Search among crystals that contain phosphorus for a given Young's modulus

Sought among 11 crystals that contain phosphorus: a Young's modulus of 62 GPa, within 3 GPa. Candidates are calculated one at a time with PET-MAD-S 1.6+D3(BJ) in UPET 0.3.1. The formation energy of the candidates, from earlier calculations:

\begin{tabular}{lr}
\hline
candidate & formation energy (eV/atom) \\
\hline
MoPBr (P6\_3mc) & -0.364 \\
Al2InAsP2 (P3m1) & -0.550 \\
Al3SbAsP (Cm) & -0.473 \\
Al2In2SbAsP2 (Pmm2) & -0.388 \\
AlGa4Sb3AsP (P1) & -0.302 \\
InB5PN5 (Cm) & -0.947 \\
CuBiPCl (P3m1) & -0.298 \\
AlIn3Sb2P2 (C2) & -0.256 \\
SbP5 (Cm) & 0.085 \\
Ga8P5N3 (I-4m2) & -0.367 \\
Ga3As2P (P3m1) & -0.447 \\
\hline
\end{tabular}

Among crystals that contain phosphorus, those with a higher formation energy have mostly had a lower Young's modulus in earlier results, which guides the search. Starting with AlGa4Sb3AsP: Young's modulus 90 GPa. The result is too high, which points to a higher formation energy. The next candidate is therefore AlIn3Sb2P2, with a formation energy of -0.256 eV/atom, and it gives 67 GPa. The value is above the target, so the next candidate has a higher formation energy. This is SbP5 (0.085 eV/atom), which gives 52 GPa. No match found. The wanted crystal should have a formation energy from -0.256 eV/atom to 0.085 eV/atom, and none of the remaining candidates lies there. The nearest result was that of AlIn3Sb2P2, 67 GPa.